LaH3 (Fm-3m): uniaxial stress as controlled by strain along [110] under uniaxial stress

Using PBE in GPAW 26.7.0, the strain along [110] under uniaxial stress was adjusted from run to run to bring the uniaxial stress of LaH3 (Fm-3m) to -0.246 GPa, within 0.050 GPa. The available settings are limited to -1, -0.5, +0.5 and +1 %.

The search begins at +0.5 %, which yields 0.263 GPa.

The current value is too high, and more stretching needs more tensile stress. The search therefore continued with -1 %, which produced -0.446 GPa.

On a straight-line estimate the target falls at about -0.58 %, so the next run is at the nearest setting, -0.5 %. It gives -0.225 GPa.

The value is accepted, being within the tolerance, and the search ends.